Rigid-ion Morse calculations in LAMMPS 22 Jul 2025, one candidate at a time, are used to find which of 11 crystals of space group Pm-3m has a mean nearest-neighbour distance of 2.23 Å to within 0.02 Å. Each candidate's mean atomic mass is known in advance, as follows:

| candidate | mean atomic mass (u) |
|---|---|
| CaMg3O4 | 22.1 |
| Ba3SrO4 | 70.5 |
| Mg3NiO4 | 24.5 |
| Ba7CaSn8O24 | 58.4 |
| Mg3MnO4 | 24.0 |
| Sr3ZnO4 | 49.0 |
| Zr3SnO8 | 43.4 |
| Ca3MgO4 | 26.1 |
| BaSr3O4 | 58.0 |
| Ba7CaZr8O24 | 52.9 |
| SrCa3O4 | 34.0 |

Among crystals of space group Pm-3m, a higher mean atomic mass has mostly gone with a larger mean nearest-neighbour distance in earlier results. The search uses this to pick candidates.

Starting with SrCa3O4: 2.44 Å. Too high. CaMg3O4, whose mean atomic mass is 22.1 u, is lower in mean atomic mass and gives 2.22 Å. This crystal is the one that was looked for, and the search ends.